**Search over share of Ga replaced by Al for a chosen band gap of Ga3InO6 (R3)**

Runs with PBE in VASP are used to find the share of Ga replaced by Al at which Ga3InO6 (R3) reaches a band gap of 2.9 eV. A deviation of up to 0.1 eV is accepted. Calculations are available only at 0, 33.3, 66.7 and 100 %.

The search starts at 0 %. The result is 1.8 eV. A value that is too low came from the first run. That run used a setting at the end of the range. The remaining candidates all lie on one side. 66.7 % comes next. The result is 2.9 eV. The target of 2.9 eV is reached within the tolerance. The search ends after two runs.